## Which of the crystals that contain rubidium has the wanted band gap: work so far

We are looking for a crystal among 14 crystals that contain rubidium whose band gap is 4.476 eV, to within 0.300 eV. Each candidate is calculated with r2SCAN in GPAW, one after the other.

For each candidate we already know the mean atomic mass, as shown below.

| candidate | mean atomic mass (u) |
|---|---|
| RbNiF3 (cubic perovskite) | 40.2 |
| RbNiCl3 (P6_3/mmc) | 50.1 |
| Cs3RbLi2In2Cl12 (R3m) | 57.7 |
| Rb2NaYF6 (Fm-3m) | 39.7 |
| Rb2SnI6 (Fm-3m) | 116.8 |
| RbLaV2O6 (Fm-3m) | 42.2 |
| CsRb3Au4 (P4/mmm) | 147.1 |
| RbAsO2 (Pbcm) | 48.1 |
| CsRbCu2S4 (C2/m) | 59.2 |
| RbAlSiO4 (P6_3) | 29.2 |
| RbAlF4 (P4/mmm) | 31.4 |
| Rb2CuBr2Cl2 (Cmce) | 66.5 |
| Rb2CO3 (P6_3/mcm) | 38.5 |
| RbO (zinc blende) | 50.7 |

For crystals that contain rubidium, previous results suggest that the mean atomic mass and the band gap tend to move in opposite directions: a higher mean atomic mass mostly means a smaller band gap. The search makes use of this.

We started with RbNiCl3, which gives 2.245 eV. The result is below the target, which points to a crystal with a lower mean atomic mass. Next is RbAlSiO4 (29.2 u), giving 5.298 eV. A linear estimate from the two most recent results gives a mean atomic mass of about 34.8 u. The nearest remaining crystal is RbAlF4, with 31.4 u, and it gives 8.080 eV. Against the rule of thumb, RbAlF4 takes us further from the target. Clearly the mean atomic mass is not the only factor. Since the value is too high, we picked RbAsO2, which has a higher mean atomic mass of 48.1 u. The result is 4.278 eV. With this value inside the tolerance, the search is complete and this crystal is the answer.